**Screening films with (001) faces that contain oxygen by electron affinity**

Among 12 films with (001) faces that contain oxygen, we seek one with an electron affinity of 4.07 eV, allowing a deviation of 0.20 eV. Each candidate is calculated separately with PBE, using VASP.

Values of the mean nearest-neighbour distance for all candidates, taken from earlier calculations, appear in the following table.

```json
[
  {"candidate": "HfO2(001)", "crystal structure": "Pnma", "film": "9.8 Å", "mean nearest-neighbour distance (Å)": 2.0537},
  {"candidate": "ZnBi2O6(001)", "crystal structure": "P4_2/mnm", "film": "19.9 Å", "mean nearest-neighbour distance (Å)": 2.0971},
  {"candidate": "Mg4ZnO5(001)", "crystal structure": "Immm", "film": "22.6 Å", "mean nearest-neighbour distance (Å)": 2.0936},
  {"candidate": "Al4SiO8(001)", "crystal structure": "C2/m", "film": "14.8 Å", "mean nearest-neighbour distance (Å)": 1.7787},
  {"candidate": "MgTiO3(001)", "crystal structure": "C2/m", "film": "5.9 Å", "mean nearest-neighbour distance (Å)": 1.9069},
  {"candidate": "Hf2Ge3O10(001)", "crystal structure": "–", "film": "7 Å, Hf at the surface", "mean nearest-neighbour distance (Å)": 1.9030},
  {"candidate": "NaGdO2(001)", "crystal structure": "I4_1/amd", "film": "10.6 Å", "mean nearest-neighbour distance (Å)": 2.3034},
  {"candidate": "NaBiO2(001)", "crystal structure": "C2/c", "film": "9.6 Å", "mean nearest-neighbour distance (Å)": 2.1860},
  {"candidate": "ScGaO3(001)", "crystal structure": "C2/m", "film": "5.9 Å", "mean nearest-neighbour distance (Å)": 1.8821},
  {"candidate": "GeO2(001)", "crystal structure": "P4_2/mnm", "film": "7.3 Å", "mean nearest-neighbour distance (Å)": 1.8513},
  {"candidate": "Ba2SnO4(001)", "crystal structure": "I4/mmm", "film": "13.4 Å", "mean nearest-neighbour distance (Å)": 2.2847},
  {"candidate": "Ba2HfO4(001)", "crystal structure": "I4/mmm", "film": "13.5 Å", "mean nearest-neighbour distance (Å)": 2.2909}
]
```

Among films with (001) faces that contain oxygen, earlier results indicate that a larger mean nearest-neighbour distance mostly goes with a smaller electron affinity, so the search was steered by the mean nearest-neighbour distance of each candidate. The search begins with Mg4ZnO5(001), and the calculation gives 2.81 eV. The value falls short, so MgTiO3(001) is calculated next, as its mean nearest-neighbour distance of 1.9069 Å is smaller. This gives 3.24 eV. To bring the value up, the search turns to GeO2(001), which has a smaller mean nearest-neighbour distance of 1.8513 Å. Its result is 6.60 eV. Drawing a straight line through the two most recent results places the target near a mean nearest-neighbour distance of 1.8932 Å. The nearest remaining candidate is Hf2Ge3O10(001) (1.9030 Å), which yields 2.43 eV. A straight line through the last two results puts the target at a mean nearest-neighbour distance of about 1.8827 Å. Of the candidates left, ScGaO3(001) comes closest, with 1.8821 Å, and gives 3.96 eV. This crystal is the one that was looked for, and the search stopped here.